It is to be found which of 12 films with (11-20) faces that contain tin reaches an electron affinity of 3.36 eV to within 0.06 eV. For this, PBEsol calculations in SIESTA are run on one candidate at a time. The following table lists the band gap of the candidates, taken from earlier calculations.

| candidate | crystal structure | film | band gap (eV) |
|---|---|---|---|
| Ge3Sn(11-20) | R3m | 8.4 Å, H-capped | 0.854 |
| MgSnSb2(11-20) | R3m | 9.3 Å | 0.342 |
| SiGeSn2(11-20) | P3m1 | 6.4 Å, H-capped | 1.626 |
| SnC(11-20) | wurtzite | 7.1 Å, H-capped | 2.665 |
| Li2SnN2(11-20) | P-3m1 | 6.5 Å | 0.788 |
| Si2GeSn(11-20) | R3m | 4.1 Å, H-capped | 2.099 |
| ZnSnTeC(11-20) | R3m | 3.8 Å | 1.318 |
| SiGe2Sn(11-20) | P3m1 | 8.2 Å, H-capped | 1.288 |
| Si2Ge3Sn(11-20) | P3m1 | 8.1 Å, H-capped | 1.215 |
| SnPb4Se5(11-20) | R-3m | 4.3 Å | 1.373 |
| Si3SnC4(11-20) | P3m1 | 8.0 Å | 0.253 |
| CdSnTeSe(11-20) | R3m | 6.4 Å | 1.382 |

For films with (11-20) faces that contain tin, it is known from earlier results that a larger band gap mostly goes with a smaller electron affinity. Candidates are chosen with this in mind. A first calculation was made for CdSnTeSe(11-20), giving 3.51 eV. The last result lies above the target, which points to a crystal with a larger band gap. SiGeSn2(11-20), at 1.626 eV, produces 3.31 eV. The result matches the target, 3.36 eV, and this crystal is accepted. The search is completed after two runs.